We look for the biaxial strain in the (10-10) plane at which MgZn5O6 (R3) has a strain normal to the plane of 1.906 %, within 0.300 %, and run PBEsol calculations in VASP 6.6.1 to find it. We can run the calculations only at -3, -1.5, +1.5 and +3 %.

Our first run uses +1.5 % and returns -1.630 %. The current value is too low. Physics tells us that a crystal that is stretched in a plane usually gets thinner across it. On that basis we pick -1.5 % next and get 1.769 %. With this result inside the tolerance, the search is complete.